## Determination of the thickness of a film with (0001) faces that gives NbMo2 (CdI2 type) a prescribed density of states near the Fermi level

This entry determines the thickness of a film with (0001) faces at which NbMo2 (CdI2 type) attains a density of states near the Fermi level of 1.238 states/eV per atom, within a tolerance of 0.020 states/eV per atom. The calculations use PBE and were run in CP2K. It should be understood that results can be obtained solely at 5.6, 8.4, 11.2 and 14 Å.

The initial run is made at 11.2 Å. It gives 0.888 states/eV per atom. The value falls short of the target. One run alone does not indicate the direction of change, so a further run follows at 14 Å, giving 0.805 states/eV per atom. Since the result departed further from the target, the setting is moved the other way, to 8.4 Å, which yields 0.968 states/eV per atom. Since the last result approached the target without reaching it, the setting is moved further on, to 5.6 Å, yielding 1.243 states/eV per atom. The deviation from the target is within the tolerance, and the search ends here.